### The density of crystals of two elements and the choice of a candidate

Here the task is to find, among 9 crystals of two elements, a crystal with a density of 19.218 g/cm³, within 0.100 g/cm³. The density is calculated in SIESTA with WC, candidate by candidate. The mean atomic mass of each candidate is already known and is listed below.

```
candidate   structure  mean atomic mass (u)
MoSb2            Pnnm                113.16
FeS              Pnma                 43.95
MnSe        NiAs type                 66.95
InCu2        P6_3/mmc                 80.64
MnPd        CsCl type                 80.68
AlGa2        fluorite                 55.48
VNi2             Immm                 56.11
MoSn           P6_3mc                107.33
PdPt3      Cu3Au type                172.91
```

The choice of candidates rests on earlier results for crystals of two elements: in these, a higher mean atomic mass usually comes with a higher density. For FeS, the first candidate, the calculated density is 6.267 g/cm³. The result is too low. The next candidate therefore has a higher mean atomic mass: PdPt3, at 172.91 u, which gives 19.215 g/cm³. With this result the search is complete after two runs, and this crystal is the one sought.